**Finding a crystal with the right minimum direct gap among crystals that contain silver**

Which of 11 crystals that contain silver has a minimum direct gap of 1.176 eV, within 0.100 eV? We calculate the minimum direct gap with r2SCAN in VASP 6.6.1, one candidate at a time. Before these calculations, the crystal structures had been relaxed with a different method, PBE. For every candidate, the mean atomic mass is already known. The table lists it.

| candidate | structure | mean atomic mass (u) |
|---|---|---|
| AgIO4 | I-42m | 49.79 |
| AgSbO3 | R-3 | 55.53 |
| Rb3K3Ag2O2 | P4mm | 62.14 |
| LiAgBrCl | P3m1 | 57.54 |
| Li4AgCl5 | R-3m | 31.29 |
| Na3Ag2Cl5 | C2/m | 46.20 |
| CsAgH4SO5 | Cm | 29.74 |
| AgAu3S2 | C2/m | 127.15 |
| Ba2AgSb | Heusler | 126.07 |
| AlAgMo2O8 | P2 | 37.90 |
| Rb5AgSe3 | P-62m | 85.79 |

Earlier results for crystals that contain silver show that those with a higher mean atomic mass mostly have a smaller minimum direct gap. We can use this to guide our choice.

Our first calculation is for AgSbO3, with a result of 0.408 eV. Too low. The next candidate should have a lower mean atomic mass, so we take AlAgMo2O8, at 37.90 u, and get 1.212 eV. This crystal matches the target closely enough, and the search is complete.